Using LDA in VASP 6.6.1, I search for the biaxial strain in the (001) plane at which the strain normal to the plane of PdPtSi2 (Pmn2_1) equals -1.446 %, within 0.200 %. For this question, I am limited to -1.6, -0.8, +0.8 and +1.6 %.

At +0.8 % the calculation gives -0.788 %.

My result is too high at this point. Since a crystal that is stretched in a plane usually gets thinner across it, the next setting should be +1.6 %. It gives -1.560 %.

This is within the tolerance, so the search ends here.